Among 12 crystals of space group P6_3/mmc, we look for one with a net spin moment per atom of 0.594 μB, to within 0.040 μB. Candidates are calculated one after another with PBE+U in VASP. Previous calculations provide the volume per atom of all candidates. They are collected in the following table.

\begin{tabular}{lr}
\hline
candidate & volume per atom (Å³) \\
\hline
Sr3MnCr2O9 & 12.0 \\
EuZn2Cu9 & 14.7 \\
K3Mn2NiF9 & 15.2 \\
Ba3Ni2MoO9 & 13.5 \\
CsK2Ni2F9 & 16.7 \\
Mg4ScCrO7 & 12.0 \\
GdZrPt6 & 17.2 \\
RbK2Mn3F9 & 16.3 \\
RbK2Ni3F9 & 14.2 \\
Ba3Ti2MnO9 & 13.2 \\
Gd2NiAsP & 20.8 \\
Cs3Co2F9 & 19.2 \\
\hline
\end{tabular}

The choice is guided by earlier results for crystals of space group P6_3/mmc: in these, a larger volume per atom mostly comes with a larger net spin moment per atom.

We start with Ba3Ti2MnO9. The result is 0.200 μB.

To raise the result, EuZn2Cu9 is taken next, with a larger volume per atom of 14.7 Å³. It gives 0.597 μB.

EuZn2Cu9 meets the target with 0.597 μB, after two runs.